Using r2SCAN in the unnamed code, the minimum direct gap is calculated for candidates from a set of 15 crystals of space group Cm, one after another, until one reaches 0.6 eV within 0.1 eV. All structures had first been relaxed using PBE, and these calculations start from the relaxed geometries.

Each candidate's mean atomic mass is known beforehand and appears in the following table.

\begin{tabular}{lr}
\hline
candidate & mean atomic mass (u) \\
\hline
Al2Ga3InN6 & 38 \\
Ga2SiGeO7 & 32 \\
HfGe2SnO8 & 48 \\
Zn7HgSe2S6 & 63 \\
Ag4GeCS6 & 59 \\
HfTiO4 & 48 \\
Zn6Al3GaO12 & 33 \\
ZrWN2O2 & 56 \\
Bi2Sb2Te5Se & 138 \\
HfSiGeSnO8 & 44 \\
YGa2InN4 & 50 \\
Al5Sb2As2P & 56 \\
Al2AsP & 40 \\
ScAlIn2N4 & 45 \\
Y2Al3BN6 & 29 \\
\hline
\end{tabular}

For crystals of space group Cm, earlier results show a general trend: where the mean atomic mass is higher, the minimum direct gap is mostly smaller. This trend guides the choice.

The search begins with Zn7HgSe2S6, and the calculation gives 1.6 eV. Since the result is above the target, a crystal with a higher mean atomic mass is chosen next. This is Bi2Sb2Te5Se, whose mean atomic mass is 138 u, and its result is 0.6 eV. This crystal meets the target of 0.6 eV within the tolerance, and the search ends after two runs.